Out of 12 crystals that contain iron, we want one whose net spin moment per atom comes to 1.692 μB, with a tolerance of 0.050 μB. The net spin moment per atom is computed with r2SCAN in VASP, one candidate after another. We did not relax the structures with the same method. They had already been relaxed with PBEsol. For each candidate, the density of states near the Fermi level is known from previous calculations:

```
candidate  structure  DOS within 0.2 eV of the Fermi level (states/eV per atom)
Fe2RuPb      Heusler                                                        0.9
SrZrFe2O6     P4/mmm                                                        0.4
FeBi2         I4/mcm                                                        0.6
La2TiFeO6     P4/mmm                                                        0.3
FeCo2Pd       P4/mmm                                                        0.7
Fe2CoNi2        I4mm                                                        0.7
Fe2Ni5Pd        Pmmm                                                        0.6
MnFePd6        Fm-3m                                                        0.6
Fe3Si          Fm-3m                                                        0.7
FeAgO2          R-3m                                                        0.8
Mn3Zn4Fe      P4/mmm                                                        0.6
MnFeNi          Pmmm                                                        1.0
```

Within crystals that contain iron, earlier results link the two properties. Crystals with a higher density of states near the Fermi level mostly have a larger net spin moment per atom, and we pick the next candidate with this in mind.

Our first candidate, La2TiFeO6, gives a net spin moment per atom of 0.393 μB.

To bring the result up, we choose FeAgO2, whose density of states near the Fermi level of 0.8 states/eV per atom is higher. Its result is 0.635 μB.

That is too low, so we move to a crystal with a higher density of states near the Fermi level: MnFeNi, at 1.0 states/eV per atom. It gives 2.018 μB.

To bring the result down, we choose Fe2RuPb, whose density of states near the Fermi level of 0.9 states/eV per atom is lower. Its result is 1.712 μB.

With this result, the crystal we were after has been found.